A search among crystals of space group P-3m1 that contain nitrogen for a given Young's modulus

The following question is considered: which of 9 crystals of space group P-3m1 that contain nitrogen has a Young's modulus of 316.8 GPa, within 9.0 GPa? The Young's modulus is obtained with r2SCAN in the unnamed plane-wave code, one candidate after another. Earlier calculations provide the formation energy for every candidate. These values are collected in the following table.

```
candidate  formation energy (eV/atom)
YIn2N3                         -0.612
Hf2TaC2N                       -1.326
YAl2N3                         -1.352
ZrHf2C2N                       -1.435
TiNbN2                         -1.576
Nb4Al2CN                       -0.719
ZrHf2CN2                       -1.699
Zr4Al2CN                       -0.992
YGa2N3                         -0.634
```

The selection makes use of the observation, from earlier results for crystals of space group P-3m1 that contain nitrogen, that a higher formation energy is mostly accompanied by a lower Young's modulus.

The search begins with YIn2N3, and its Young's modulus is found to be 245.4 GPa. Since the value falls short of the target, a candidate with a lower formation energy is chosen, namely Zr4Al2CN (-0.992 eV/atom). The calculation yields 238.8 GPa. The result obtained for Zr4Al2CN does not follow the expected trend and moves away from the target. Hence the formation energy is not all that counts, and additional candidates are calculated. Since the value falls short of the target, a candidate with a lower formation energy is chosen, namely YAl2N3 (-1.352 eV/atom). The calculation yields 319.8 GPa. The target is met by YAl2N3, for which 319.8 GPa is obtained. In all, three runs were required.